For PdPb2 (I4/mcm), the question is what pressure gives a lattice parameter a of 6.8157 Å, within 0.0030 Å. Runs at different settings were calculated in Quantum ESPRESSO 7.5 with PBEsol. It should be kept in mind that runs are possible only at 0, 0.5, 1 and 2 GPa.

The search starts at 0 GPa, where the result is 6.8698 Å. Because pressure usually shortens the lattice parameters, and the value at this point is too high, it makes sense to move to 0.5 GPa. This run gave 6.8560 Å. Drawing a straight line through the last two results puts the target at about 1.96 GPa. The closest available setting is 2 GPa, and there the value is 6.8177 Å. This result is close enough to the target of 6.8157 Å, and the search stops after three runs.